Using HSE06@PBE in GPAW, we search for the biaxial strain in the (0001) plane at which AlInO3 (R3c) has a band gap of 4.19 eV, to within 0.02 eV. The calculations start from structures previously relaxed with PBEsol. Calculations are available only at -2, -1, 0, +1 and +2 %.

The first run, at 0 %, gives 4.04 eV. With the value too low and only one point available, the direction is unclear. A second run at +2 % gives 3.79 eV. Drawing a straight line through the last two results gives about −1.2 % for the target. At −1 %, the nearest setting available, the result is 4.14 eV. The last step went the right way, yet not far enough. A further run at −2 % gives 4.22 eV. The target of 4.19 eV lies between the results for −2 % and −1 %, which are neighbouring settings, but neither is within the tolerance. The closer one is −2 %, with 4.22 eV. Linear interpolation between the two reaches the target at about −1.6 %.